Using MACE-MPA-0 in MACE 0.3.16, we calculate the Young's modulus of one candidate at a time, looking among 12 crystals of space group R-3m that contain silicon for one that gives 213.48 GPa within 10.00 GPa.

Earlier calculations give the volume per atom for every candidate, as shown in the following table.

| candidate | volume per atom (Å³) |
|---|---|
| VNiSi4 | 14.1 |
| Co4NiSi10 | 13.0 |
| TiNiSi4 | 14.8 |
| Co3Ru2Si10 | 13.8 |
| Ni3PtSi8 | 14.2 |
| Ni3RuSi8 | 13.9 |
| HfNiSi4 | 15.5 |
| SiGe5N8 | 9.9 |
| Si5CN8 | 8.3 |
| CoNi2RuSi8 | 13.7 |
| ZrSi5N8 | 9.4 |
| ScSiO | 14.9 |

Earlier results tell us something helpful about crystals of space group R-3m that contain silicon: those with a larger volume per atom mostly have a lower Young's modulus. We let this guide the search.

Our first calculation is for Co4NiSi10, with a result of 183.85 GPa. The result is below the target. Following the rule of thumb, we move to a smaller volume per atom and choose ZrSi5N8 (9.4 Å³), which gives 435.79 GPa. Too high. The next candidate should have a larger volume per atom, so we take SiGe5N8, at 9.9 Å³, and get 381.83 GPa. The search is now finished, and it has not found the crystal we were after. From the rule behind the search and the values computed so far, the volume per atom should fall between 9.9 Å³ and 13.0 Å³. Checking the remaining candidates shows that none of them is in this range. The nearest result came from Co4NiSi10, at 183.85 GPa.